What we set out to find was the pressure that brought the band gap of LiH3CO3 (Pna2_1) to 5.678 eV within 0.009 eV, using r2SCAN+D3(BJ) calculations in the unnamed code. Only the settings 0, 1, 2 and 4 GPa are admissible for the calculations.

We opened with a run at 0 GPa. It returned 5.861 eV. That first run, at the outermost setting, gave a value that was too high. Nothing lay past it, so we went the other way to 2 GPa, and the result was 5.771 eV. We drew a straight line through the last two points, which hit the target near 4.1 GPa. We ran at 4 GPa, the closest setting we had, and got 5.673 eV. That was within the tolerance, so we stopped there.

Here are all the runs we just went through, in the order we did them.

<table>
<tr><th>pressure (GPa)</th><th>band gap (eV)</th></tr>
<tr><td>0</td><td>5.861</td></tr>
<tr><td>2</td><td>5.771</td></tr>
<tr><td>4</td><td>5.673</td></tr>
</table>